Here we have 10 films that contain fluorine, and we want the one whose ionisation energy is 9.240 eV, within 0.200 eV. We'll compute ionisation energy candidate by candidate with HSE06@PBE in GPAW. The geometries come from an earlier relaxation with PBE.

From earlier calculations we already know the band gap for every candidate. The table lists them.

```
candidate       crystal structure                     film  band gap (eV)
LaOF(110)            half-Heusler                    6.1 Å          4.804
RbKGeF6(11-20)               P3m1                    5.9 Å          7.658
SrF2(111)                fluorite                   16.9 Å          8.367
Li4Cl3F(10-10)                  –   14 Å, F at the surface          6.988
CdF2(110)                fluorite                    3.9 Å          5.218
CaF2(111)                       –   13 Å, F at the surface          8.674
Mg2ClF3(100)                    –   9 Å, Cl at the surface          4.677
LiAgF2(110)                 I-42d                    7.3 Å          3.787
Na4H3F(110)                P4/mmm                    4.8 Å          4.135
Cd3Cl2F4(111)                   –  10 Å, Cl at the surface          4.135
```

Earlier results for films that contain fluorine show that those with a larger band gap mostly have a higher ionisation energy. We can use that to guide the choice.

We begin with CaF2(111) and get an ionisation energy of 9.862 eV. Since the result is above the target, we pick RbKGeF6(11-20) with its smaller band gap of 7.658 eV. That gives 9.365 eV. So this is the crystal we were looking for.